Question: which biaxial strain in the (110) plane brings the band gap of KCl (rock salt) to 5.863 eV, within 0.005 eV? We use r2SCAN calculations in the unnamed code to find out. You can run the calculation at -2, -1, 0, +1 and +2 %, but at no other setting.

At 0 %, the first run gives 5.826 eV. The value is too low. We do not yet know the direction. A second run at +2 % gives 5.695 eV. We draw a straight line through the last two results. It meets the target at about -0.6 %. We run at -1 %, the closest setting we have, and get 5.853 eV. The last step went the right way, but not far enough. We go further, to -2 %. This gives 5.877 eV. No setting meets the tolerance. The neighbouring settings -2 % and -1 % give results on either side of 5.863 eV. The better of the two is -1 %, at 5.853 eV. Linear interpolation puts the target near -1.4 %.